# A chosen maximum zone-centre phonon frequency without LO shift sought among crystals of space group R-3m

The question was which of 16 crystals of space group R-3m has a maximum zone-centre phonon frequency without LO shift of 517.15 cm⁻¹, within 20.00 cm⁻¹. The maximum zone-centre phonon frequency without LO shift was calculated with PET-OMat-S in UPET 0.3.1, for one candidate at a time.

For each candidate the bulk modulus was known beforehand from earlier calculations, as shown in the following table.

```
candidate,bulk modulus (GPa)
GaTlCo4Re2,172.12
Cu3Pb,88.96
YPt3B,173.94
YbMnO2,109.64
Co3GeSnS2,101.55
LiGaS2,59.31
CaPbTe2,36.90
TiTa2C2,236.09
In2FeCu4W,131.67
NiRuGe4,120.44
Zr6TiN7,239.42
Zr2Hf2CN3,231.87
ZrNb3N4,264.86
Al5Ni2,109.63
Ta2Nb2WSi5,152.34
La4Se3,48.52
```

Earlier results for crystals of space group R-3m show that those with a higher bulk modulus mostly have a higher maximum zone-centre phonon frequency without LO shift, and this was used to guide the choice of candidates. The first candidate taken was In2FeCu4W, and its maximum zone-centre phonon frequency without LO shift came out as 198.87 cm⁻¹. Too low, so the search moved to a higher bulk modulus, choosing ZrNb3N4 at 264.86 GPa. It gave 504.99 cm⁻¹. This agrees with the target of 517.15 cm⁻¹ within the tolerance, and the search was concluded with this crystal. In total, two runs were made.